MACE-MPA-0 calculations in MACE are used to identify, among 12 gallium-doped crystals, a crystal whose change in volume per atom equals 4.7 % within 0.1 %. One candidate is calculated at a time. Below, the candidates are given with the distance to the site's neighbours known from earlier calculations.

| candidate | crystal structure | defect | mean distance to neighbours (Å) |
|---|---|---|---|
| MgZn6Te7 | R3m | Ga-doped, cell of 42 atoms | 2.72 |
| CaHg | Cmmm | Ga-doped, +1% biaxial strain in the (110) plane, cell of 32 atoms | 3.24 |
| Sc2Al | P6_3/mmc | Ga-doped, cell of 36 atoms | 3.08 |
| Zn3TeSeS | Imm2 | Ga-doped, cell of 30 atoms | 2.44 |
| Al3CoNi2 | P-3m1 | Ga-doped, cell of 36 atoms | 2.62 |
| HfB2 | P6/mmm | Ga-doped, cell of 24 atoms | 2.00 |
| Pt8Si5Ge3 | Pm | Ga-doped, cell of 32 atoms | 2.71 |
| CdSnSb2 | R3m | Ga-doped, cell of 28 atoms | 2.69 |
| Ta2Al5Ag | P4/mmm | Ga-doped, cell of 32 atoms | 2.85 |
| SiGeS4 | I-4 | Ga-doped, cell of 30 atoms | 2.30 |
| Si3Ge3Sn2 | P3m1 | Ga-doped, cell of 32 atoms | 2.50 |
| Nb3Pb | Pm-3n | Ga-doped, cell of 32 atoms | 2.89 |

In previous results for gallium-doped crystals, the distance to the site's neighbours and the change in volume per atom tend to move in opposite directions, so a larger distance to the site's neighbours is taken to indicate a smaller change in volume per atom when candidates are selected.

1. The search begins with Ga-doped Al3CoNi2, for which a change in volume per atom of 1.6 % is calculated.
2. Since this result is too low, a crystal with a smaller distance to the site's neighbours is selected next: Ga-doped SiGeS4, with 2.30 Å, which gives 1.0 %.
3. For Ga-doped SiGeS4, the deviation from the target increases rather than decreases, which shows that the distance to the site's neighbours is not all that matters. The search proceeds. As the result is too low, Ga-doped HfB2 is calculated next, its distance to the site's neighbours of 2.00 Å being smaller. It yields 4.6 %.

This crystal is therefore the one sought, and the search was ended after three runs.